For Ge4Se5S3 (C2), the biaxial strain in the (001) plane is sought at which the volume per atom equals 28.91 Å³ within a tolerance of 0.10 Å³. The calculations are done with PBE in GPAW. Calculations can be carried out only at the following settings: -2, -1, 0, +1 and +2 %.

Starting at 0 %, the calculation gives 27.91 Å³. The result so far is too low, and since stretching a crystal usually gives it more volume, the setting +2 % is the appropriate next step. It gives 28.90 Å³. The result at +2 %, 28.90 Å³, lies within the tolerance. The search therefore ends after two runs.